### Selecting among crystals of space group Pnma that contain sulfur by volume per atom

Among 9 crystals of space group Pnma that contain sulfur, the one with a volume per atom of 24.2 Å³, within 0.2 Å³, was sought by calculating one candidate after another with PET-OMat-S in UPET.

Each candidate's mean atomic mass, available before the search, appears in the table below.

| candidate | mean atomic mass (u) |
|---|---|
| ZnAsS | 57.5 |
| ZnSbS | 73.1 |
| InS | 73.4 |
| ZnBiS | 102.1 |
| Bi2S3 | 102.8 |
| FeSb2S4 | 61.1 |
| PbSnS3 | 84.4 |
| Lu2S3 | 89.2 |
| Li2S | 15.3 |

The choice of candidates was guided by a trend seen earlier for crystals of space group Pnma that contain sulfur: where the mean atomic mass is higher, the volume per atom is mostly larger as well.

The first calculation, for FeSb2S4, gives a volume per atom of 20.4 Å³.

The value is too low, which points to a crystal with a higher mean atomic mass, and PbSnS3, whose mean atomic mass is 84.4 u, yields 25.2 Å³.

A linear estimate based on the last two results suggests a mean atomic mass of about 79.5 u. The nearest remaining candidate is InS, at 73.4 u, with a result of 24.3 Å³.

The value is close enough to 24.2 Å³ to identify this crystal as the one sought, after three runs.